Among 10 crystals of space group P3m1, one is sought whose effective electron mass lies within 0.050 mₑ of 0.302 mₑ. Candidates are calculated one after the other, using r2SCAN in VASP. Before these calculations, each structure had been relaxed with PBEsol. The minimum direct gaps of the candidates come from earlier calculations. They are as follows.

| candidate | minimum direct gap (eV) |
|---|---|
| Zn4TeSe3 | 1.117 |
| LaScO3 | 4.250 |
| ScAl5N6 | 3.447 |
| Zn2Cd4Se3S3 | 1.241 |
| LaScSe3 | 1.835 |
| LaScS3 | 2.253 |
| YInN2 | 1.129 |
| ScAlInN3 | 1.701 |
| Al5InP6 | 2.155 |
| AlB2Sb2As | 1.493 |

Among crystals of space group P3m1, those with a larger minimum direct gap mostly have a larger effective electron mass. The search uses this as a guide.

1. The first candidate is YInN2. Its effective electron mass comes out at 0.141 mₑ.
2. The value falls short. Moving to a larger minimum direct gap, the next candidate is AlB2Sb2As (1.493 eV). It gives 0.330 mₑ.

This crystal is the one sought. The search ends.